Among 11 aluminium vacancies, which one reaches a defect formation energy of 2.1 eV, within 0.3 eV? Calculations with PET-OMat-S in UPET go through them one at a time.

Each candidate's outward shift of the neighbours is available from earlier work, summarised here:

\begin{tabular}{lrrr}
\hline
candidate & crystal structure & defect & mean outward shift of neighbours (Å) \\
\hline
Al2CuO4 & Imma & Al vacancy (4-fold site), cell of 27 atoms & 0.2 \\
Al2In4AsP5 & Pm & Al vacancy (next to 4 P), cell of 23 atoms & 0.4 \\
MgAl3B8 & P6/mmm & Al vacancy (site 2 of 2), cell of 47 atoms & 0.0 \\
Al4Sb3P & P-43m & Al vacancy, cell of 31 atoms & -0.3 \\
Al3InN4 & Cm & Al vacancy (site 2 of 3), cell of 31 atoms & 0.3 \\
Al4Ga2Sb5As & P3m1 & Al vacancy (site 2 of 4), cell of 35 atoms & -0.3 \\
Al2SbP & P3m1 & Al vacancy (next to 1 P and 3 Sb), cell of 35 atoms & -0.4 \\
TbAl4 & Imma & Al vacancy (6-fold site), cell of 29 atoms & -0.1 \\
AlInCu2Se4 & P-3m1 & Al vacancy, cell of 31 atoms & 0.1 \\
Al3Cu2 & P-3m1 & Al vacancy (6-fold site), cell of 44 atoms & -0.1 \\
TiAl10Mo & P312 & Al vacancy (site 3 of 5), cell of 35 atoms & 0.0 \\
\hline
\end{tabular}

Among aluminium vacancies, a larger outward shift of the neighbours has mostly gone with a higher defect formation energy in earlier results. That is used here to pick candidates.

We start with the Al vacancy in Al2In4AsP5. Its defect formation energy comes out at 3.4 eV. That is too high, so a crystal with a smaller outward shift of the neighbours is next: the Al vacancy in Al3InN4, whose outward shift of the neighbours is 0.3 Å. It gives 8.4 eV. Against the rule of thumb, the Al vacancy in Al3InN4 took the result further from the target. Clearly outward shift of the neighbours is not the whole story, and we continue. Because the result is too high, we choose the Al vacancy in Al4Sb3P, whose outward shift of the neighbours of -0.3 Å is smaller. Its result is 2.6 eV. Using a linear estimate, an outward shift of the neighbours of about -0.4 Å should hit the target. The best match left is the Al vacancy in Al2SbP, with -0.4 Å, and its result is 2.0 eV. This is the crystal we were looking for, found after four runs.